**Which of the cadmium-doped crystals reaches a wanted substitution energy**

Among 14 cadmium-doped crystals, I search for a substitution energy of 4.6 eV within 0.2 eV, using SevenNet-l3i5 in SevenNet for one candidate after another. I list below the change in volume per atom of each candidate, as known from earlier calculations.

```
candidate	crystal structure	defect	change in volume (%)
ZnAg2SiO4	Pc	Cd-doped, cell of 32 atoms	2.1
Li	R-3m	Cd-doped, cell of 48 atoms	-0.9
MgZnGe2O6	R3	Cd-doped, cell of 40 atoms	2.4
ZnGeO3	Pnma	Cd-doped, cell of 40 atoms	1.6
V3Al	Pm-3n	Cd-doped, cell of 32 atoms	1.4
AlGaO3	Cm	Cd-doped, cell of 30 atoms	3.6
GaInTe2	I4/mcm	Cd-doped, cell of 32 atoms	-0.4
Mg3H3N	Pm-3m	Cd-doped, cell of 28 atoms	2.3
AlGa2In3P6	C2	Cd-doped, cell of 36 atoms	-0.1
In4AsP3	Cm	Cd-doped, cell of 32 atoms	-0.3
ZnGeAs2	I-42d	Cd-doped, cell of 32 atoms	1.4
AlInAs2	P-4m2	Cd-doped, cell of 32 atoms	-0.3
InP	wurtzite	Cd-doped, cell of 36 atoms	0.0
CaAgP	P-62m	Cd-doped, cell of 27 atoms	1.0
```

In earlier results for cadmium-doped crystals, the substitution energy mostly rises with the change in volume per atom, so a larger change in volume per atom points to a higher substitution energy. I picked candidates on that basis.

Starting with Cd-doped Mg3H3N, I obtain a substitution energy of 2.2 eV. To bring the value up, I pick Cd-doped AlGaO3, with a larger change in volume per atom (3.6 %), and get 4.5 eV. It matches the target of 4.6 eV, so the search ends with this crystal.